The density of ScGe2SbTe5 (P3m1) as a function of biaxial strain in the (0001) plane: locating a target value

We want to find the biaxial strain in the (0001) plane at which ScGe2SbTe5 (P3m1) has a density of 6.00 g/cm³, to within 0.02 g/cm³. The calculations are done with rev-vdW-DF2 in VASP 6.6.1. In this protocol, the allowed settings are fixed to -3, -1.5, 0, +1.5 and +3 %. Intermediate settings cannot be run.

The first run, at +1.5 %, gives 5.91 g/cm³.

Known from physics: stretching a crystal usually lowers its density. With the current value too low, the search moves to 0 % and obtains 6.01 g/cm³.

Since this value is within the tolerance, we stop here, after two runs.